At which pressure does the density of Rb (bcc) reach 2.15 g/cm³, within 0.20 g/cm³? You answer this with PBE calculations in the unnamed plane-wave code. For this task, you pick your runs from 0, 2.1, 4.5, 9, 22.5 and 30 GPa and from nothing else.

A first calculation at 0 GPa gives 1.56 g/cm³. The current value is too low. From physics we know that pressure raises the density, so 9 GPa is the sensible next choice. It yields 3.47 g/cm³.

A linear estimate from the last two runs points to about 2.8 GPa. You take the closest setting, 2.1 GPa, and get 2.26 g/cm³. With 2.26 g/cm³ at 2.1 GPa, the target is met, and the search ends after three runs.

For reference, the table below repeats each run from this section in the order in which it was performed.

| pressure (GPa) | density (g/cm³) |
|---|---|
| 0 | 1.56 |
| 9 | 3.47 |
| 2.1 | 2.26 |